Among 14 crystals of three elements, one with a minimum direct gap of 2.32 eV to within 0.08 eV was sought. Candidates were calculated one at a time with r2SCAN in VASP 6.6.1. Structural relaxation had been carried out separately with rev-vdW-DF2, prior to the calculations reported here. Already available for all candidates is the mean atomic mass, as listed here.

| candidate | structure | mean atomic mass (u) |
|---|---|---|
| ZrSn3S8 | Pm | 58.7 |
| GeSnS2 | Pmc2_1 | 63.9 |
| WMo3S8 | P-6m2 | 60.7 |
| ZrSeS | P-3m1 | 67.4 |
| Bi2TeSe | P3m1 | 156.1 |
| AlBP2 | P-6m2 | 24.9 |
| ZnSnO2 | P4mm | 54.0 |
| AlB2N3 | P6_3/mmc | 15.1 |
| PtSnSe4 | P2_1/m | 104.9 |
| PbSnS2 | R3m | 97.5 |
| Al3Ga5N8 | Pmm2 | 33.9 |
| Ge4Te3S | Pm | 88.2 |
| ZrSn2S6 | P-3m1 | 57.9 |
| GeSnSe2 | Pmc2_1 | 87.3 |

The choice of candidates was guided by earlier results for crystals of three elements, in which those with a higher mean atomic mass mostly show a smaller minimum direct gap.

Calculation starts with Ge4Te3S, which gives 0.39 eV. Since the value falls short, a candidate with a lower mean atomic mass comes next. That is AlB2N3 (15.1 u), which gives 2.88 eV. The linear estimate based on the last two results is a mean atomic mass of about 31.5 u. Of the candidates not yet calculated, Al3Ga5N8 (33.9 u) lies nearest and yields 2.30 eV. Because this result lies within the tolerance, this crystal is the one sought, identified after three runs.